For GaInN2 (P3m1), we search for the biaxial strain in the (10-10) plane that brings the mean nearest-neighbour distance to 2.020 Å, within 0.001 Å. Each run uses PBEsol in GPAW 26.7.0. The available runs use 0, +0.5, +1 and +1.5 %, and nothing lies in between.

A first run at +1.5 % returns 2.024 Å. So far the value is too high. We know that stretching a crystal usually moves its atoms apart. This points to +0.5 % as the next setting, and it yields 2.017 Å.

A linear estimate from the last two runs puts the target near +0.93 %. We run the nearest available setting, +1 %, and obtain 2.020 Å. This lies within the tolerance, so the search stops after three runs.